**Screening films with (11-20) faces for a given surface energy**

This section identifies which of 13 films with (11-20) faces reaches a surface energy of 0.562 J/m² to within 0.080 J/m². Each candidate is calculated in turn with PET-OMat-S in UPET 0.3.1. The mean nearest-neighbour distance of each candidate is known from earlier calculations and is listed below.

| candidate | crystal structure | film | mean nearest-neighbour distance (Å) |
|---|---|---|---|
| NiCu(11-20) | R-3m | 5.0 Å | 2.420 |
| CuAuSnBi(11-20) | P3m1 | 4.4 Å | 2.621 |
| Nb2CN(11-20) | P3m1 | 4.9 Å | 2.027 |
| CdSnTe3(11-20) | R3m | 8.8 Å | 2.867 |
| Al2InN3(11-20) | P3m1 | 8.1 Å | 1.900 |
| Si3Sn2Pb3(11-20) | P3m1 | 4.4 Å | 2.635 |
| InCuO2(11-20) | P3m1 | 8.6 Å | 1.995 |
| AlGaInP3(11-20) | P3m1 | 7.9 Å | 2.388 |
| V2C(11-20) | CdI2 type | 4.3 Å | 1.962 |
| InCuAgPd(11-20) | P3m1 | 9.1 Å | 2.593 |
| AlGaIn2P4(11-20) | P3m1 | 10.1 Å | 2.429 |
| TaNbN2(11-20) | P-6m2 | 10.3 Å | 2.145 |
| Ca2N(11-20) | R-3m | 8.9 Å | 2.274 |

Earlier results for films with (11-20) faces show that those with a larger mean nearest-neighbour distance mostly have a lower surface energy. This guides the choice of candidates.

The calculation begins with TaNbN2(11-20) and yields 2.207 J/m². To lower the result, we select Si3Sn2Pb3(11-20), with a larger mean nearest-neighbour distance of 2.635 Å. Its value is 0.264 J/m². Linear estimation from the last two results points to a mean nearest-neighbour distance of about 2.560 Å. We take InCuAgPd(11-20), whose mean nearest-neighbour distance of 2.593 Å is the closest available, and obtain 0.599 J/m². InCuAgPd(11-20) meets the target with 0.599 J/m², after three runs.